Using r2SCAN in VASP, candidates from 13 films with (110) faces are calculated one after the other until one has an electron affinity within 0.100 eV of 2.531 eV.

Earlier calculations already give the band gap of every candidate, listed below.

| candidate | crystal structure | film | band gap (eV) |
|---|---|---|---|
| HgS(110) | zinc blende | 12.5 Å | 0.7 |
| AlP(110) | zinc blende | 11.6 Å | 1.6 |
| Ag4WO4(110) | I4/mmm | 9.9 Å | 1.1 |
| Na2PtH6(110) | Fm-3m | 10.2 Å | 4.1 |
| TiSnS4(110) | Imma | 5.0 Å | 1.2 |
| CsKF2(110) | P4/mmm | 8.6 Å | 5.2 |
| MgSnAs2(110) | I-42d | 8.6 Å | 1.1 |
| LiSi2N3(110) | Cmc2_1 | 13.8 Å | 4.2 |
| CuP2(110) | P2_1/c | 3.5 Å | 0.4 |
| YScInN3(110) | I4mm | 4.7 Å | 0.9 |
| TiCoSb(110) | half-Heusler | 12.5 Å | 0.4 |
| Sc4InN5(110) | I4/mmm | 9.0 Å | 1.3 |
| Ga2InP3(110) | Cmc2_1 | 7.7 Å | 2.1 |

For films with (110) faces, past results show a larger band gap usually together with a smaller electron affinity. Candidates are picked accordingly. TiSnS4(110) is calculated first and gives 5.080 eV. Too high. Next is Na2PtH6(110), which has a larger band gap (4.1 eV), giving 2.411 eV. With the value too low, Ga2InP3(110) comes next for its smaller band gap of 2.1 eV, and it gives 3.659 eV. The search ends here with no match after three runs. Going by the results so far and the rule that guided the search, the wanted crystal should have a band gap between 2.1 eV and 4.1 eV, but none of the untried candidates falls in that range. The closest result was for Na2PtH6(110), at 2.411 eV.